Finding the right strain along [100] under uniaxial stress for a chosen transverse strain in Ga2In3Sb5 (Cm)

The task is to find the strain along [100] under uniaxial stress at which Ga2In3Sb5 (Cm) has a transverse strain of 0.36 %, within 0.06 %, using r2SCAN calculations in VASP. The calculations can only be run at a fixed set of settings: -2.4, -1.2, +1.2 and +2.4 %.

A first calculation is made at -2.4 %. It returns 0.54 %. The result so far is too high, and physics points the way: a crystal that is stretched in one direction usually shrinks across it. Moving accordingly to +1.2 % gives -0.25 %. A straight line through the last two runs reaches the target at about -1.6 %. The nearest available setting is -1.2 %, which gives 0.25 %. No available setting hits the target. Between the neighbouring settings -2.4 % and -1.2 %, the results bracket 0.36 % without either being close enough. Of the pair, -1.2 % comes nearest, at 0.25 %. Drawing a straight line between the two results suggests the target would be met at about -1.7 %.